This page records a search for the thickness of a film with (11-20) faces that brings the work function of TaNbN2 (P-6m2) to 3.859 eV (tolerance 0.010 eV), using PBEsol in SIESTA 5.4.2. All structures come from an earlier relaxation with PBE. Runs are possible at 4.4, 5.9, 7.4 and 8.9 Å and at no other settings.

I began with 4.4 Å and got 3.661 eV.
Since the starting setting was already an extreme one and the result was too low, I could only move in one direction. The next run, with 7.4 Å, gives 3.911 eV.
Since 4.4 Å and 7.4 Å bracket the target, the next run is at 5.9 Å, between them, giving 3.863 eV.
The target of 3.859 eV is met within the tolerance, and the search stops.